I look among 12 crystals that contain nitrogen for one with a density of states near the Fermi level of 0.452 states/eV per atom, within 0.020 states/eV per atom. Each candidate is calculated separately with PBEsol in Quantum ESPRESSO.

Earlier calculations give the volume per atom for each candidate, as listed here.

```
candidate	structure	volume per atom (Å³)
Ta2CrCN2	P-6m2	10.0
ZrTi2N3	Immm	10.2
Ga4As3N	P3m1	19.7
Ga4InAs2N3	R3m	16.4
NbBrN	Pmn2_1	22.1
InBSbN	R3m	17.1
TaWN2	P4/mmm	10.2
In3AsN2	P3m1	19.0
GaCo3N	Pm-3m	10.1
Zr2NbCN2	P3m1	11.6
Zn2InN	R-3m	14.7
Hf3TiN4	Pmmm	10.9
```

To pick candidates, I rely on what earlier results show for crystals that contain nitrogen: those with a larger volume per atom mostly have a lower density of states near the Fermi level.

My first calculation is for InBSbN, which gives 0.128 states/eV per atom.

Since the value is too low, I move to Ta2CrCN2, whose volume per atom is smaller at 10.0 Å³. The result is 0.454 states/eV per atom.

That fits 0.452 states/eV per atom within the tolerance, and the search ends after two runs.